Which biaxial strain in the (110) plane gives the wanted density for AgCl (rock salt)

For AgCl (rock salt), I need the biaxial strain in the (110) plane that brings the density to 5.60 g/cm³, within 0.01 g/cm³. The runs use PBE+D3(BJ) in CP2K. I can only run the calculation at -3, -1.5, 0, +1.5 and +3 %.

The first run, at 0 %, gives 5.64 g/cm³. Current result: too high. Because stretching a crystal usually lowers its density, the next setting is +1.5 %. It gives 5.59 g/cm³. This is close enough to 5.60 g/cm³. The search ends after two runs.